This search examines 14 crystals that contain lead for a volume per atom of 11.645 Å³, with a tolerance of 0.800 Å³. Each candidate is calculated individually with PBEsol, using VASP. Known values of the mean atomic mass are listed for each candidate in the table below.

```
candidate     structure  mean atomic mass (u)
PbSnS2           P4/mmm                  97.5
Al2SnPbO6          Pmm2                  47.6
MgHg2PbTe4          R3m                 142.9
Si7Pb              Amm2                  50.5
BaPbO3         P6_3/mmc                  78.5
HfSi2PbO8         I-4m2                  47.5
Sr2PbO4          I4/mmm                  63.8
PbCl2            rutile                  92.7
Ca2HfPbO6          I4/m                  56.2
Zn2Pb2SbAsP2         P1                 100.5
Pd8SiPb3          P-6m2                 125.1
Sn5Pb5Te4S6          Cm                 116.6
V10Si3Pb3         P-62m                  76.0
Pd4GePb           P-6m2                 117.6
```

Since earlier results for crystals that contain lead show a larger volume per atom mostly where the mean atomic mass is higher, the candidates are chosen with this in view.

Sr2PbO4 is calculated first. Its volume per atom is 16.152 Å³. The value is above the target. A lower mean atomic mass is therefore sought, and HfSi2PbO8 (47.5 u) is calculated next, giving 11.196 Å³. HfSi2PbO8 meets the target with 11.196 Å³, after two runs.